# Searching among crystals of space group P6_3/mmc for a target maximum zone-centre phonon frequency without LO shift

The task is to find, among 13 crystals of space group P6_3/mmc, a crystal whose maximum zone-centre phonon frequency without LO shift is 812.3 cm⁻¹ to within 40.0 cm⁻¹. Candidates are computed one by one with PBEsol in Quantum ESPRESSO 7.5. We already have the volume per atom for each candidate from previous calculations:

| candidate | volume per atom (Å³) |
|---|---|
| Ti2SiN | 12.0 |
| LaSeF | 20.5 |
| Pd | 14.6 |
| YAgO2 | 16.1 |
| Na3Sb | 28.9 |
| Cu3Ir | 12.1 |
| KBr | 43.1 |
| InAgO2 | 14.7 |
| MoN2 | 9.3 |
| LiInO2 | 13.4 |
| AlCuO2 | 9.9 |
| K2S | 27.4 |
| CaHCl | 16.3 |

Earlier results for crystals of space group P6_3/mmc show that those with a larger volume per atom mostly have a lower maximum zone-centre phonon frequency without LO shift. This guides the choice of the next candidate.

Our first choice is InAgO2. Its maximum zone-centre phonon frequency without LO shift is 640.4 cm⁻¹. Too low. The next candidate, AlCuO2, has a smaller volume per atom (9.9 Å³) and gives 837.7 cm⁻¹. The search is therefore over: this crystal meets the requirement.